## Finding the biaxial strain in the (10-10) plane that gives B13C2 (R-3m) a chosen volume per atom

At what biaxial strain in the (10-10) plane does the volume per atom of B13C2 (R-3m) reach 7.286 Å³, within 0.020 Å³? Calculations with PBE in GPAW answer this. Runs are possible only at -1.5, -0.75, 0, +0.75 and +1.5 %.

The first run, at 0 %, gives 7.455 Å³. The result is too high, and stretching a crystal usually gives it more volume. So -0.75 % is the next setting. It yields 7.365 Å³. A straight line through the last two runs reaches the target near -1.41 %. The nearest available setting is -1.5 %, which gives 7.276 Å³. This meets the target, 7.286 Å³, within the tolerance. The search took three runs.

Here are all the runs, in the order they were done.

```
strain (%)  volume per atom (Å³)
0                          7.455
-0.75                      7.365
-1.5                       7.276
```